Search over strain along [010] under uniaxial stress for a target transverse strain in CuAg2Sn (Pm)

At which strain along [010] under uniaxial stress does the transverse strain of CuAg2Sn (Pm) come to -0.242 %, within 0.060 %? Calculations with PET-MAD-S 1.6 in UPET give the answer. Results can be looked up for the settings -1.6, -0.8, +0.8 and +1.6 %, but not for any intermediate setting.

A first calculation at -1.6 % yields 0.704 %. We know that a crystal that is stretched in one direction usually shrinks across it. With the value too high, the next run uses -0.8 % and gives 0.370 %. Drawing a straight line through the last two results, we expect the target at about +0.67 %. The run at +0.8 %, the nearest setting we can use, gives -0.268 %. This meets the target within the tolerance. In total the search took three runs.